## Searching crystals of space group P4/mmm for a target volume per atom

I look among 9 crystals of space group P4/mmm for one with a volume per atom of 13.71 Å³ within 0.20 Å³, calculating each candidate in turn with PBE in CP2K 2026.2. The table gives the known mean atomic mass of each candidate.

| candidate | mean atomic mass (u) |
|---|---|
| Sr2TiMnO6 | 37.4 |
| BaSr2Sn3O9 | 54.2 |
| Sr2HfPbO6 | 65.7 |
| ScNbPb2O6 | 64.8 |
| Ba2TaRuO6 | 65.3 |
| YAlIn2 | 86.4 |
| TiNbSn2O6 | 47.4 |
| ZnAlNi6C2 | 46.9 |
| Nb2CN | 53.0 |

In earlier results for crystals of space group P4/mmm, the volume per atom mostly rises with the mean atomic mass, so a higher mean atomic mass points to a larger volume per atom. I picked candidates on that basis.

I start with YAlIn2, whose volume per atom comes out at 23.34 Å³. To bring the value down, I pick TiNbSn2O6, with a lower mean atomic mass (47.4 u), and get 12.98 Å³. A linear estimate from the last two results points to a mean atomic mass near 50.1 u. The closest remaining candidate is Nb2CN, at 53.0 u, which gives 11.02 Å³. The result for Nb2CN moved away from the target, against the rule of thumb, so the mean atomic mass is not all that counts. I continue the search. Since the value is below the target, I choose Ba2TaRuO6, whose mean atomic mass is higher at 65.3 u. Its result is 13.77 Å³. This crystal meets the target of 13.71 Å³, which ends the search.